### Tuning the density of Sc3AlN4 (Pmmm) through the share of Sc replaced by In

We searched for the share of Sc replaced by In that gave Sc3AlN4 (Pmmm) a density of 4.098 g/cm³, within 0.200 g/cm³. The calculations used MACE-MPA-0 in MACE. The available settings were 0, 33.3, 66.7 and 100 %. No others could be used.

First we tried 66.7 %. That gave 6.415 g/cm³. The value lay above the target. One run could not tell us which way to move. At 100 %, we got 7.453 g/cm³. We had gone the wrong way. We turned back and ran at 33.3 %. It gave 5.323 g/cm³. The last step went the right way but not far enough. The next run was at 0 %. It gave 4.181 g/cm³. The result was close enough to the target of 4.098 g/cm³. The search ended after four runs.